Which of 15 crystals of space group P4mm has a maximum zone-centre phonon frequency without LO shift of 207.0 cm⁻¹, within 30.0 cm⁻¹? Maximum zone-centre phonon frequency without LO shift is calculated for one candidate at a time with PET-OMat-S in UPET 0.3.1. The mean nearest-neighbour distance of each candidate is known from earlier calculations:

```
candidate    mean nearest-neighbour distance (Å)
Ni2Pd2SiGe                                  2.37
Cd3CoCu3Ag                                  2.67
W3MoO12                                     1.87
K2In2IBr2Cl                                 3.27
MnFeNi9Pd                                   2.50
Al2Ni2PtRu                                  2.53
Al3CoNiPt                                   2.52
NbCoMo2O10                                  1.77
In4Au3Sn                                    3.07
Co3Cu3Pt2                                   2.55
Y2ScInN4                                    2.29
Fe2Pd3Pt3                                   2.75
AlGaNiPd                                    2.55
CrFeNiPt                                    2.55
TiNb2CoCu6                                  2.52
```

Trend used for selection, valid for crystals of space group P4mm: a larger mean nearest-neighbour distance usually goes with a lower maximum zone-centre phonon frequency without LO shift, according to earlier results.

Candidate 1: Co3Cu3Pt2, result 244.0 cm⁻¹. Since the value is above the target, Cd3CoCu3Ag is chosen for its larger mean nearest-neighbour distance (2.67 Å). Result: 197.8 cm⁻¹. The result matches 207.0 cm⁻¹, so this crystal is the one sought. The search ends after two runs.